Which of these 9 crystals that contain silicon has an elastic constant C11 of 181.12 GPa, within 4.00 GPa? I answered this with SevenNet-0 calculations in SevenNet, one candidate after another.

From earlier calculations I already have the mean nearest-neighbour distance for every candidate, listed below.

```
candidate,mean nearest-neighbour distance (Å)
LaMnCoSi2 (I-4m2),2.5013
NiPtSi (half-Heusler),2.4029
Co2NiRuSi8 (R3m),2.3284
Zr3Ni2PdSi3 (P3m1),2.4829
TiTaSiC (R3m),2.2763
Zr3Co3Si2Ge (P-62m),2.5366
Sr3EuSi8 (R32),2.6638
ZrTiSiSnO8 (I-4m2),1.8488
AlCu4Si (P-6m2),2.4282
```

Among crystals that contain silicon, a larger mean nearest-neighbour distance has mostly gone with a lower elastic constant C11 in earlier results, so I let that guide which candidate to try. I start with Sr3EuSi8, which gives 72.95 GPa. That is too low, so I take a crystal with a smaller mean nearest-neighbour distance: TiTaSiC, with 2.2763 Å. It gives 269.69 GPa. Going by a straight line through the last two results, the target lies near a mean nearest-neighbour distance of 2.4507 Å. The closest remaining candidate is AlCu4Si, at 2.4282 Å, which gives 179.98 GPa. The result is close enough to 181.12 GPa, which makes this the crystal I was after.